**Selecting from point defects in crystals that contain nitrogen by change in volume per atom**

The workflow calculates the change in volume per atom of 9 point defects in crystals that contain nitrogen, one at a time. It stops when a result lies within 0.200 % of 2.664 %. The calculations use PBE in CP2K. Earlier calculations give the distance to the site's neighbours for every candidate. They are listed below.

```
candidate   crystal structure    defect  mean distance to neighbours (Å)
Al2GaN3                P6_3mc   4.17% O                             2.00
AlIn5Sb4N2                 Pm    20% Ge                             1.95
HfAlN                  Pmn2_1     25% C                             2.02
Al2Ga2P3N                  Pm   8.33% S                             2.41
TiNbN2                   P3m1     25% C                             2.03
TaNb3N4                  Fmm2     25% B                             2.26
WMoN2                P6_3/mmc     25% O                             2.40
Zr3HfTi2N6               Amm2   16.7% O                             2.29
AlWN2                    P3m1  11.1% Co                             1.87
```

In earlier results for point defects in crystals that contain nitrogen, the distance to the site's neighbours and the change in volume per atom mostly rise together. Candidates with a larger distance to the site's neighbours are therefore expected to have a larger change in volume per atom. This guides the choice.

The first candidate is WMoN2 with 25% O. Its change in volume per atom comes out as 17.397 %. The result lies above the target. The search moves to a smaller distance to the site's neighbours. The next candidate is AlIn5Sb4N2 with 20% Ge, with 1.95 Å. It yields -1.444 %. The last two results define a straight line in distance to the site's neighbours. This line meets the target near 2.05 Å. TiNbN2 with 25% C is nearest to that, at 2.03 Å, and gives 2.579 %. This crystal meets the tolerance. The search among candidates is complete.